## A worked example: setting the lattice parameter c of Sr2CaF6 (Immm) through the pressure

In this example we ask at which pressure the lattice parameter c of Sr2CaF6 (Immm) reaches 11.56 Å, within 0.03 Å. We answer the question with calculations using SevenNet-l3i5 in SevenNet. It should be kept in mind that runs are possible at 0, 5, 10 and 15 GPa and at no other settings.

A first calculation is made at 0 GPa. The result is 12.16 Å.

Our result is too high, and we use what is known to decide the next step. As pressure usually shortens the lattice parameters, the appropriate setting is 5 GPa. With it we obtain 11.92 Å.

We are still short of the target, although the direction is right. We therefore proceed to 15 GPa and find 11.56 Å.

With this result the target is met within the tolerance. In total the search required three runs.

Each run mentioned in this section appears in the table below, in chronological order.

| pressure (GPa) | c (Å) |
|---|---|
| 0 | 12.16 |
| 5 | 11.92 |
| 15 | 11.56 |